## Biaxial strain in the (010) plane needed for a given maximum atomic spin moment in Co5Cu (P2/m)

For Co5Cu (P2/m), the biaxial strain in the (010) plane is sought at which the maximum atomic spin moment comes to 1.573 μB (within 0.005 μB). The runs use PBEsol in VASP. The accessible settings are limited to -3, -1.5, 0, +1.5 and +3 %.

The search starts at +1.5 %, which gives 1.628 μB. Since the value is too high and the direction is not yet known, the next run is at 0 %. It gives 1.602 μB. By a straight line through the last two points, the target lies at about -1.7 %. -1.5 % is nearest and gives 1.574 μB. That is within the tolerance. The search stops here, after three runs.